For AlWO4 (Cmmm), where does the mean nearest-neighbour distance hit 1.8988 Å, to within 0.0010 Å, as we vary the strain along [010] under uniaxial stress? We find out with PBEsol in the unnamed code. We're limited here, because the only settings available for a run are -1.5, -0.75, 0, +0.75 and +1.5 %.

Our opening run at +0.75 % yields 1.9026 Å.

What we have so far is too high. Physics helps here: stretching a crystal usually moves its atoms apart. Following that, the next setting is 0 %, and it gives 1.8985 Å.

That is close enough, and with two runs made the search is finished.

Interpolated between the runs, the setting for exactly 1.8988 Å would be about +0.055 %.